This section searches 9 crystals that contain sulfur for one whose effective hole mass is 0.9 mₑ, within 0.1 mₑ. Each candidate is calculated in turn with MS2 in VASP. The crystal structures had been relaxed with r2SCAN before these calculations.

The following table lists the band gap of each candidate, taken from earlier calculations.

```
candidate           band gap (eV)
Mg2HgSe2S (Cmc2_1)            2.0
K2VAgS4 (Fddd)                1.6
Cd6SeS5 (Cm)                  1.3
Mg2SeS (P3m1)                 3.4
Cu4SiGeS6 (P1)                0.7
Ag3AsS3 (R3c)                 1.3
Zn2SeS (P3m1)                 1.8
Zn4Te2SeS (P3m1)              0.6
Cd6Te4SeS (C222)              0.8
```

Among crystals that contain sulfur, a larger band gap has mostly gone with a larger effective hole mass in earlier results, and the search uses this as a guide. Starting with Ag3AsS3, the calculation gives 0.6 mₑ. The result is too low. Turning to a larger band gap, the next candidate is Mg2HgSe2S (2.0 eV), which gives 0.5 mₑ. For Mg2HgSe2S, the value moved away from the target. The band gap is evidently not the only factor, and the search continues. With the value too low, a candidate with a larger band gap follows. Mg2SeS, whose band gap is 3.4 eV, gives 0.9 mₑ. This matches the target of 0.9 mₑ, so the search stops with this crystal.